# Selection of crystals that contain antimony by minimum direct gap

For 8 crystals that contain antimony, the minimum direct gap is calculated successively with G0W0@PBE in VASP until one is found with a value of 1.079 eV, within 0.020 eV. The crystal structures used in these calculations had previously been relaxed with PBE. The candidates and their known values of the mean atomic mass are presented in the following table.

| candidate | mean atomic mass (u) |
|---|---|
| KSbS2 (R-3m) | 56.2 |
| Al4SbAs3 (R3m) | 56.8 |
| B2SbAs (P-4m2) | 54.6 |
| NaSbSeS (R3m) | 63.9 |
| Al2InSb3 (P3m1) | 89.0 |
| AlGa2Sb3 (I-4m2) | 88.6 |
| B2SbAs (P3m1) | 54.6 |
| Al3Sb2As (P3m1) | 66.6 |

The choice of candidates rests on earlier findings for crystals that contain antimony, according to which their mean atomic masses and minimum direct gaps mostly vary in opposite directions. The first calculation concerns Al4SbAs3 and yields a minimum direct gap of 1.543 eV. As the result is too high, Al3Sb2As is chosen next, its mean atomic mass of 66.6 u being higher. It produces 1.097 eV. With this value the search is complete, as this crystal meets the requirement.